The aim was a density of 17.189 g/cm³ for W2B (I4/mcm), within 0.030 g/cm³, by adjusting the biaxial strain in the (001) plane. All runs were PET-OMat-S calculations in UPET. The calculations can only be run at -3, -2, -1 and 0 %.

Starting at 0 %, I obtained 16.851 g/cm³. So far the value had come out too low. As stretching a crystal usually lowers its density, the sensible next step was −2 %, and that run gave 17.199 g/cm³. That falls within the tolerance, so no further runs were needed.